Using w2dynamics 1.1.5 on the bands of Quantum ESPRESSO 7.5 with PBEsol+DMFT, we screen 10 crystals that contain aluminium one by one for a quasiparticle mass enhancement of 1.99 within 0.01. Before these calculations, each structure was relaxed with r2SCAN. The DMFT results are for the paramagnetic state at 600 K.

Earlier calculations give the maximum lasting d-shell moment of each candidate:

```
candidate,max. lasting moment of a d shell (μB)
Al3Rh2 (P-3m1),0.0
AlGaRu2 (Heusler),0.1
Al3Co (P6_3/mmc),0.0
Al4CoIr2 (R-3m),0.3
NbAl (Cmmm),0.1
V2AlC (R-3m),0.2
Al4Ni3Ag (Cmmm),0.0
Al5Mo (R-3c),0.1
AlGa2Co2 (P-3m1),0.2
Al2Ni2Cu3Ag3 (Pm),0.4
```

Earlier results show that crystals that contain aluminium with a larger maximum lasting d-shell moment mostly have a larger quasiparticle mass enhancement. The selection follows this trend.

First, Al4CoIr2 is calculated: 1.22. Since the value lies below the target, we turn to Al2Ni2Cu3Ag3, whose maximum lasting d-shell moment is larger at 0.4 μB. It gives 1.98. With this result, the crystal matching 1.99 is found.